Task: among 13 crystals of three elements, find one with an effective electron mass of 0.36 mₑ, within 0.03 mₑ. Each candidate is calculated in turn with PBE in VASP. The minimum direct gap of every candidate is known from earlier calculations. Here they are.

| candidate | structure | minimum direct gap (eV) |
|---|---|---|
| Al2PN | P-4m2 | 1.7 |
| Li6ZnCl8 | Fm-3m | 4.4 |
| Mg3ZnSe4 | Cmmm | 0.7 |
| Zn3SO2 | Cmc2_1 | 1.2 |
| Ga7As5P2 | R3m | 0.5 |
| ZrHfO4 | Pban | 4.4 |
| NbAlC2 | P6_3mc | 1.2 |
| CaSeO3 | Pnma | 4.3 |
| MgSiO3 | C2/c | 4.7 |
| LiSbO3 | R-3 | 3.0 |
| B2SbN3 | Cm | 0.7 |
| NaNbS3 | R3c | 1.0 |
| Li5PO | F-43m | 0.6 |

Among crystals of three elements, earlier results link minimum direct gap and effective electron mass. A larger minimum direct gap mostly means a larger effective electron mass. We pick candidates on that basis.

The calculation for Li5PO comes first. It gives an effective electron mass of 0.13 mₑ. This is too low, so we need a larger minimum direct gap. Al2PN has 1.7 eV. Its result is 0.34 mₑ. So this is the crystal we wanted. It meets 0.36 mₑ.